### Exercise: a search through crystals of space group P4/mmm that contain palladium for a chosen elastic constant C44

Which of 10 crystals of space group P4/mmm that contain palladium has an elastic constant C44 of 101.2 GPa, within 4.0 GPa? We calculate the elastic constant C44 with PET-OMat-S in UPET, one candidate at a time.

We start from the formation energy of each candidate, which earlier calculations provide. The values are collected below.

```
candidate    formation energy (eV/atom)
LiPdPt6                         -0.2352
Fe5Co2PdPt2                     -0.1126
LaPd2As2                        -0.8625
InAu2Pd                         -0.2924
PdIrSi2                         -0.2593
Mn5Co4Pd                        -0.0712
CuPd2Sn                         -0.3777
KPd2As2                         -0.3976
CoPdRu2                          0.2233
Y2InPdSn4                       -0.5629
```

For crystals of space group P4/mmm that contain palladium, a higher formation energy mostly goes with a higher elastic constant C44, according to earlier results. This helps us decide which candidate to try. For InAu2Pd, our first candidate, the calculation gives 33.8 GPa. The result is below the target. We therefore pick a crystal with a higher formation energy, CoPdRu2 (0.2233 eV/atom), and get 151.3 GPa. From a linear estimate based on the last two runs, the target should lie at a formation energy near 0.0034 eV/atom. The closest candidate left is Mn5Co4Pd, with -0.0712 eV/atom. Its result is 103.3 GPa. We are within the tolerance now, so the search stops here with this crystal after three runs.